## Worked example: choosing among crystals that contain nitrogen by Young's modulus

Which of 11 crystals that contain nitrogen has a Young's modulus of 240.4 GPa, to within 10.0 GPa? We calculate the Young's modulus for one candidate at a time, using PET-OMAD-S in UPET.

From earlier calculations we have the volume per atom for each candidate. These values are shown below.

| candidate | structure | volume per atom (Å³) |
|---|---|---|
| AlGa3In2N6 | Cm | 12.530 |
| Al5BPN5 | P3m1 | 10.770 |
| ScAl2InN4 | R-3m | 10.054 |
| Y5GaN6 | P-6m2 | 15.964 |
| ZrHf2TiN4 | Cmmm | 10.978 |
| Zr2WMoN4 | Cm | 10.938 |
| TaNbN2 | Pmm2 | 10.654 |
| Sc2GaBiN4 | C2/m | 12.159 |
| Al2Ga3InN6 | P3m1 | 11.728 |
| ZrHf3N2 | Amm2 | 15.245 |
| TlCN2 | P6_3/mmc | 16.492 |

For crystals that contain nitrogen, earlier results indicate that volume per atom and Young's modulus mostly run against each other. A larger volume per atom tends to mean a smaller value of Young's modulus, and we let this steer the search. For Al5BPN5, our first candidate, the result is 275.0 GPa. Since the result is too high, we choose Al2Ga3InN6, whose volume per atom of 11.728 Å³ is larger. The calculation gives 234.2 GPa. This is the crystal we were looking for, and it took two runs to find it.